**Finding the strain along [0001] under uniaxial stress that gives AlGaSbAs (P3m1) a chosen density**

The goal is to find the strain along [0001] under uniaxial stress that gives AlGaSbAs (P3m1) a density of 4.769 g/cm³, within 0.004 g/cm³. Calculations with PET-OMAD-S in UPET are used for this. The calculations can only be done at -1.6, -0.8, 0, +0.8 and +1.6 %.

A first run is made at +1.6 %. It gives 4.711 g/cm³. So far the result is too low. Since stretching a crystal usually lowers its density, the next setting should be +0.8 %. The run with +0.8 % gives 4.735 g/cm³. I drew a straight line through the last two results. It meets the target at about -0.33 %. The nearest setting is 0 %, which gives 4.757 g/cm³. The last two runs define a straight line. This line reaches the target at roughly -0.44 %. The run at the nearest setting, -0.8 %, gives 4.779 g/cm³. The target of 4.769 g/cm³ cannot be met with the available settings. It lies between the results of the neighbours -0.8 % and 0 %. Both results are outside the tolerance. The nearest is -0.8 %, at 4.779 g/cm³. The target would be reached at about -0.44 % on a straight line between them.